Searching point defects in crystals that contain magnesium for a given maximum gap near the Fermi level

The candidates are 12 point defects in crystals that contain magnesium. The goal is a maximum gap near the Fermi level of 2.36 eV, within 0.06 eV. Each candidate is calculated separately with PBEsol in GPAW 26.7.0. Earlier calculations give the change in volume per atom for every candidate. They are listed below.

```
candidate	crystal structure	defect	change in volume (%)
MgGa2SnAs4	I-42m	Hg-doped, cell of 40 atoms	0.88
MgZn3O4	P3m1	Cd-doped, cell of 32 atoms	1.90
MgZn2CdS4	Amm2	In-doped, cell of 32 atoms	1.75
MgZn4O5	Cm	F-doped, cell of 30 atoms	1.97
MgCd4Te2Se3	Cm	Li-doped, cell of 30 atoms	-1.38
MgSc2Se4	I4_1/amd	P-doped, cell of 28 atoms	-0.64
Mg2P2O7	C2/m	25% Ge	4.35
Na2Mg2SbAs	Pmma	Ge-doped, cell of 24 atoms	-1.81
Mg3Zn5O8	Pm	F-doped, cell of 32 atoms	1.96
MgCdTe2	R3m	P-doped, +0.75% biaxial strain in the (0001) plane, cell of 28 atoms	-1.30
MgSiAs2	I-42d	Sn-doped, cell of 32 atoms	2.01
KMgH3	cubic perovskite	Rb-doped, cell of 40 atoms	0.97
```

Earlier results cover point defects in crystals that contain magnesium. They show that a larger change in volume per atom mostly comes with a larger maximum gap near the Fermi level. The workflow uses this to pick candidates.

1. The search begins with Li-doped MgCd4Te2Se3, which gives a maximum gap near the Fermi level of 0.86 eV.
2. The value is too low. Rb-doped KMgH3 is calculated next, because its change in volume per atom of 0.97 % is larger. The result is 2.35 eV.

Its result matches the target of 2.36 eV within the tolerance. This crystal is the one sought.